# Which of the crystals that contain lanthanum has the wanted formation energy

Below, 11 crystals that contain lanthanum are examined one at a time until one has a formation energy within 0.10 eV/atom of -2.91 eV/atom. Each formation energy is calculated with PBE in CP2K. The volume per atom of each candidate is known from earlier calculations and is listed below.

```
candidate	volume per atom (Å³)
LaTiS2N (I2_12_12_1)	18.3
LaSiGe (P6_3/mmc)	23.5
LaGa2 (P6/mmm)	24.3
LaScSn (I4/mmm)	30.0
LaS (rock salt)	25.6
LaLuYScO6 (R3)	16.2
LaAg (CsCl type)	28.5
KLaTi2O6 (Amm2)	12.4
La2V2O9 (C2/m)	13.7
LaSb (rock salt)	35.3
LaTaO4 (P-4m2)	12.8
```

Among crystals that contain lanthanum, a larger volume per atom has mostly gone with a higher formation energy in earlier results. We use this to pick the next candidate. Starting with La2V2O9, we obtain -2.42 eV/atom. The value is too high, which points to a smaller volume per atom. The next choice, KLaTi2O6 at 12.4 Å³, yields -3.03 eV/atom. Too low. Moving to a larger volume per atom, the search takes LaTaO4, at 12.8 Å³, which returns -2.88 eV/atom. This crystal meets the target of -2.91 eV/atom, and the search stops after three runs.